At which biaxial strain in the (0001) plane does the minimum direct gap of Sc2GaIn2N5 (R3m) reach 2.03 eV, within 0.01 eV? We answer this with calculations using LDA in VASP. Settings in between cannot be run. The allowed settings are -0.75, 0, +0.75 and +1.5 %.

We begin with 0 %. This gives 2.01 eV. The value falls short of the target. A second run is needed to see the trend. At +1.5 % we get 1.93 eV. The last change made things worse. The next setting is −0.75 %, on the opposite side. It yields 2.03 eV. This result matches 2.03 eV within the tolerance. So the search is complete.